**Tuning the density of Cu (fcc) by pressure**

At which pressure does Cu (fcc) reach a density of 9.482 g/cm³, within 0.030 g/cm³? We answer this with EAM calculations in LAMMPS. The available settings are 0, 3, 6, 9 and 12 GPa, and runs are limited to these.

We start at 0 GPa and obtain 8.935 g/cm³. So far the result is too low. Given that pressure raises the density, 6 GPa is the natural next step, and it gives 9.297 g/cm³. A straight line through the last two runs reaches the target at about 9.1 GPa. The nearest available setting is 9 GPa, which gives 9.463 g/cm³. Since this falls within the tolerance, no further run is needed.

For reference, all runs appear in the following table in order of execution.

```
pressure (GPa)  density (g/cm³)
0                         8.935
6                         9.297
9                         9.463
```